Finding the biaxial strain in the (010) plane that gives Mg2SiGeO6 (Cc) a chosen band gap

We look for the biaxial strain in the (010) plane at which the band gap of Mg2SiGeO6 (Cc) reaches 3.369 eV within 0.008 eV, and answer this with PBEsol calculations in Quantum ESPRESSO 7.5. Only the settings -2.4, -1.2, 0, +1.2 and +2.4 % are open to calculation.

Our first run uses 0 % and returns 3.330 eV. This lies below the target, and a single run does not show which way to go, so we make a second run at +2.4 %, which gives 3.228 eV. The last two runs, joined by a straight line, point to about −0.9 %. At −1.2 %, the nearest available setting, the result is 3.364 eV. The result meets the target within the tolerance, and the search stops after three runs.